**Finding the biaxial strain in the (001) plane that gives TiO2 (I4_1/amd) the volume per atom I want**

The aim is to locate the biaxial strain in the (001) plane for which the volume per atom of TiO2 (I4_1/amd) comes to 11.37 Å³ within 0.01 Å³, using r2SCAN+D3(BJ) in the unnamed code. Keep in mind that the available settings are limited to -2, -1, 0, +1 and +2 %.

Starting at 0 %, the calculation yields 11.31 Å³. Because stretching a crystal usually gives it more volume, a result that is too low points toward +2 %. Running that setting gives 11.45 Å³.

Following a linear estimate based on the last two runs, the target lies near +0.9 %. The nearest available choice, +1 %, gives 11.37 Å³. That meets the target within the tolerance, so we can stop here.

The table below lists every run from the steps above, in the order they were carried out.

| strain (%) | volume per atom (Å³) |
|---|---|
| 0 | 11.31 |
| 2 | 11.45 |
| 1 | 11.37 |